The task is to find, among 9 films with (110) faces, one with an electron affinity of 5.106 eV, within 0.080 eV. Candidates are calculated one by one with PBE in Quantum ESPRESSO. These calculations start from structures already relaxed with PBEsol. We start from earlier calculations of the band gap. The table gives it for every candidate.

```
candidate          crystal structure                     film  band gap (eV)
GaAs(110)                zinc blende                    4.0 Å          1.519
Si4AsN3O2(110)                     –   9 Å, As at the surface          0.880
ZnS(110)                 zinc blende                    3.8 Å          2.856
Zr3Sn3Te2S10(110)                  –   8 Å, Te at the surface          0.312
Pb5TeSe4(110)                   C2/m                    8.2 Å          0.985
BaO(110)                   rock salt                    5.9 Å          0.944
BAs(110)                           –  14 Å, As at the surface          0.317
Si2N2O(110)                        –    9 Å, N at the surface          3.665
LaVN2F2(110)                    Imma                   10.7 Å          1.520
```

For films with (110) faces, band gap and electron affinity mostly move in opposite directions in earlier results. A larger band gap thus points to a smaller electron affinity. This rule is limited to films with (110) faces.

For the first candidate, BaO(110), the electron affinity is 1.574 eV. Too low. Next comes Zr3Sn3Te2S10(110), whose band gap is smaller at 0.312 eV. Its result is 5.272 eV. By a linear estimate, the target corresponds to a band gap of about 0.340 eV. Among those left, BAs(110) (0.317 eV) is closest. The calculation gives 4.758 eV. The range from 0.312 eV to 0.317 eV is where the wanted band gap should lie. That range follows from the results so far and the rule that guided the search. It contains no untried candidate. The closest result was 5.272 eV, for Zr3Sn3Te2S10(110). The search ends here without a match.